Using VASP with PBE+D3(BJ), we calculate the change in volume per atom of 13 point defects in crystals that contain sulfur one at a time until one comes within 0.200 % of 2.930 %.

The table below summarizes what earlier calculations give for the distance to the site's neighbours of each candidate.

| candidate | crystal structure | defect | mean distance to neighbours (Å) |
|---|---|---|---|
| WMoSe2S2 | P-3m1 | Fe-doped, cell of 36 atoms | 2.380 |
| WSeS | R3m | Cl-doped, cell of 36 atoms | 2.496 |
| Pt2TeS3 | P3m1 | Cl-doped, cell of 24 atoms | 2.614 |
| NbSeS | P3m1 | 25% In | 2.661 |
| ZrHf3Se2S6 | Cm | Br-doped, cell of 24 atoms | 2.767 |
| Hf4TeSe6S | Pm | Br-doped, cell of 24 atoms | 2.784 |
| VWS4 | P-6m2 | Cl-doped, cell of 24 atoms | 2.424 |
| VSeS | P6_3mc | As-doped, cell of 24 atoms | 2.488 |
| HfS2 | CdI2 type | I-doped, −3% biaxial strain in the (0001) plane, cell of 27 atoms | 2.886 |
| Mo2SeS3 | Pmn2_1 | 25% Sb | 2.649 |
| TiSnSeS3 | P3m1 | Nb-doped, cell of 24 atoms | 2.475 |
| VSn4Se5S5 | Cm | 20% Cl | 2.681 |
| NbSnSe2S2 | P2/m | N-doped, cell of 24 atoms | 2.105 |

Looking at earlier results for point defects in crystals that contain sulfur, a larger distance to the site's neighbours usually comes with a larger change in volume per atom. The search makes use of this. The search opens with Nb-doped TiSnSeS3, and its change in volume per atom is −1.064 %. Since the result is below the target, the next candidate should have a larger distance to the site's neighbours. We pick Br-doped Hf4TeSe6S (2.784 Å), which gives 0.085 %. The value falls short, so we move to I-doped HfS2, with a larger distance to the site's neighbours of 2.886 Å, and obtain 3.062 %. This crystal fits the target of 2.930 %, which ends the search.